The task is to determine the pressure that brings the lattice parameter c of Sr2TiPbO6 (Amm2) to 5.7332 Å, allowing a deviation of 0.0200 Å. Each run is a PBE calculation in VASP. Consider only 0, 3, 6, 9 and 12 GPa, since runs at any other setting are not possible here.

We begin at 0 GPa and obtain 6.0474 Å. The current result is too high. It is known that pressure usually shortens the lattice parameters. The search therefore moves to 6 GPa, which gives 5.8561 Å. A straight line through the last two runs reaches the target at about 9.9 GPa. The nearest available setting is 9 GPa, which gives 5.7870 Å. From the last two runs, a linear estimate gives 11.3 GPa. The run at the nearest setting, 12 GPa, yields 5.7251 Å. The result is within the tolerance of the target value, so no further run is needed. The search took four runs.